The task is to locate the biaxial strain in the (10-10) plane at which Ti (hcp) reaches a maximum zone-centre phonon frequency without LO shift of 314.26 cm⁻¹, with a tolerance of 1.00 cm⁻¹. Calculations were done with GFN1-xTB in tblite. Runs are available only at -2.4, -1.2, 0, +1.2 and +2.4 %.

At 0 %, the starting point, the result is 302.77 cm⁻¹. That is too low, and one run does not show which way to go. A second run at +2.4 % gives 287.10 cm⁻¹. Drawing a straight line through the last two results puts the target near -1.8 %. At -1.2 %, the nearest setting available, the result is 308.99 cm⁻¹. From the last two points, a linear estimate places the target at about -2.1 %. The run at -2.4 %, the closest setting, returns 314.28 cm⁻¹. The result meets the target (314.26 cm⁻¹) within tolerance. Search complete.